To find a crystal among 10 crystals that contain palladium with a Debye temperature of 304 K (within 9 K), candidates were calculated one after another at the PET-OMat-S level using UPET. From earlier calculations, the mean nearest-neighbour distance is available for all candidates. These values are listed below.

```
candidate           mean nearest-neighbour distance (Å)
Mn2Ni3Pd2Pt (Pmm2)                                 2.60
Co10NiPd (P3m1)                                    2.46
AlPd7 (Fm-3m)                                      2.77
Pd2RuBi3 (R-3c)                                    2.79
Ni2PdIrSi4 (Pm)                                    2.35
Co2Ni2PdPt3 (Amm2)                                 2.63
CoPdPt (P3m1)                                      2.62
CaPd (CsCl type)                                   3.07
Ni4PdPt2 (R3m)                                     2.55
CoNiPdPt (P4mm)                                    2.64
```

Earlier results for crystals that contain palladium show that those with a larger mean nearest-neighbour distance mostly have a lower Debye temperature. This guides the choice among the candidates.

The first candidate is Co10NiPd, with a calculated Debye temperature of 459 K. As the result is too high, Pd2RuBi3 was taken next because of its larger mean nearest-neighbour distance, 2.79 Å, and it gives 196 K. A linear estimate from the last two results places the target near a mean nearest-neighbour distance of 2.65 Å. The closest remaining candidate is CoNiPdPt, with 2.64 Å. It gives 354 K. Being too high, this led us to a candidate with a larger mean nearest-neighbour distance, namely AlPd7 (2.77 Å), for which the calculation gives 270 K. The search therefore concludes without finding a suitable crystal. According to the guiding rule and the values obtained so far, the mean nearest-neighbour distance of the wanted crystal should lie between 2.64 Å and 2.77 Å, but every untried candidate lies outside this window. The nearest value, 270 K, was found for AlPd7.